Among 14 crystals that contain zinc, a crystal with a formation energy of -0.584 eV/atom, within 0.050 eV/atom, was sought. The formation energy was calculated for one candidate at a time with r2SCAN in VASP. Values of the mean nearest-neighbour distance from earlier calculations are collected below for all candidates.

```
candidate           mean nearest-neighbour distance (Å)
CdZnS2 (R3m)                                     2.3854
ZnHgSe2 (P3m1)                                   2.5301
Zn2HgS3 (Imm2)                                   2.3669
ZnCd3Te4 (P-43m)                                 2.7339
ZnHg2PbSe4 (R3m)                                 2.6357
ZnCuSn4O10 (Amm2)                                2.0003
Mg3Zn4CdO8 (Pm)                                  1.9763
ZnPt3 (Cu3Au type)                               2.7569
Zn2CdS3 (Cmc2_1)                                 2.3697
Zn5CdO6 (P3m1)                                   1.9862
ZnCd2HgS4 (P1)                                   2.4400
Mg2Zn2SeS3 (Pmm2)                                2.3861
ZnCdHgSe3 (Cm)                                   2.5243
Zn2Cd2HgTe5 (Cm)                                 2.7171
```

Among crystals that contain zinc, a larger mean nearest-neighbour distance has mostly gone with a higher formation energy in earlier results, and the selection was made accordingly.

The calculation for Zn2HgS3, taken first, yields -0.711 eV/atom.

Since the value falls short of the target, ZnCd2HgS4 was taken next because of its larger mean nearest-neighbour distance of 2.4400 Å. The result is -0.676 eV/atom.

Connecting the last two results by a straight line gives a mean nearest-neighbour distance of about 2.6321 Å for the target. The next candidate, ZnHg2PbSe4 (2.6357 Å), gives -0.399 eV/atom.

Linear estimate: a mean nearest-neighbour distance of about 2.5050 Å. Nearest remaining candidate: ZnCdHgSe3, with 2.5243 Å. Result: -0.602 eV/atom.

This crystal meets the criterion, and the search stops here.